Searching among films that contain caesium for a target ionisation energy

Out of 15 films that contain caesium, I looked for one with an ionisation energy of 6.3 eV, within 0.2 eV. Each candidate was calculated in turn using PBE in VASP.

The following table shows the band gap of each candidate, which was obtained in earlier calculations.

```
candidate          crystal structure                     film  band gap (eV)
CsRbICl(11-20)                   R3m                   10.2 Å           3.52
Cs2SnCl6(100)                  Fm-3m                    3.8 Å           3.00
Cs2O(11-20)                     R-3m                    6.4 Å           0.63
CsRb2I3(110)                       –  10 Å, Rb at the surface           2.99
CsH(110)                   CsCl type                   21.8 Å           2.08
Cs2GaAgCl6(11-20)              P-3m1                   11.1 Å           2.22
Cs3K2Cl5(110)                 P4/mmm                    5.7 Å           4.22
CsRbAu2Se2(010)                 Amm2                   10.8 Å           1.53
CsAuBr3(100)                  I4/mmm                    4.0 Å           0.41
CsTlBrCl(110)                   P4mm                    3.4 Å           3.23
Cs2BrCl(10-10)                  R-3m                    7.4 Å           3.62
CsRb2Cl3(001)                      –  11 Å, Rb at the surface           4.38
Cs3Na6B3S2O7(100)                  –    9 Å, S at the surface           1.63
CsRbO(11-20)                       –   8 Å, Rb at the surface           0.38
Cs2TeCl6(111)                  Fm-3m                   18.7 Å           2.81
```

For films that contain caesium, earlier results suggest that a larger band gap usually goes with a higher ionisation energy. This trend helped to decide which candidate to try next.

The calculation for Cs2GaAgCl6(11-20), the first candidate, gives 5.6 eV.

The value is below the target, so the next candidate has a larger band gap. This is Cs2TeCl6(111) (2.81 eV), which gives 6.2 eV.

As this falls within the tolerance, this crystal is the one sought, and no further crystals were examined.